**Longitudinal speed of sound across crystals that contain cadmium: a search for a target value**

Which of 9 crystals that contain cadmium has a longitudinal speed of sound of 4.39 km/s, within 0.06 km/s? We calculate the longitudinal speed of sound candidate by candidate with PET-MAD-S 1.6+D3(BJ) in UPET. For each candidate, the volume per atom is known from earlier calculations. The table lists these values.

| candidate | structure | volume per atom (Å³) |
|---|---|---|
| Zn2Cd3Te5 | R3m | 31.8 |
| Cd2TeSe | P3m1 | 31.4 |
| MgCdHgS3 | P3m1 | 24.3 |
| Mg3CdSe2S2 | Pm | 24.7 |
| MgZnCd2Te4 | I-4 | 32.4 |
| CdSe | zinc blende | 28.4 |
| Zn2Cd2SeS3 | R3m | 22.8 |
| ZnCd4Te4Se | I-4m2 | 31.9 |
| TaVCdO6 | P-1 | 12.4 |

Among crystals that contain cadmium, a larger volume per atom has mostly gone together with a lower longitudinal speed of sound in earlier results, and the search makes use of this.

1. We start with Cd2TeSe. The calculation gives 3.08 km/s.
2. To raise the result, we pick Zn2Cd2SeS3, whose volume per atom is smaller at 22.8 Å³. The calculation gives 4.38 km/s.

This crystal is the one the search looks for, and the search ends after two runs.